We want to find the biaxial strain in the (0001) plane at which ZrTiN2 (P3m1) has a mean nearest-neighbour distance of 2.1635 Å, with a tolerance of 0.0007 Å. To do this, we run LDA calculations in VASP at several settings. The available settings are -0.5, 0, +0.5 and +1 %. Any answer therefore has to be one of these values.

A first run at -0.5 % returns 2.1588 Å. The result so far is too low. Since stretching a crystal usually moves its atoms apart, the next setting should lie on the side that corrects this, so we ran +0.5 %, which gave 2.1683 Å. Assuming the result changes linearly through the last two runs, the target lies at about -0.01 %. Using the nearest possible setting, 0 %, we obtain 2.1638 Å. That is close enough to the target of 2.1635 Å, and no further runs were needed. In total the search took three runs.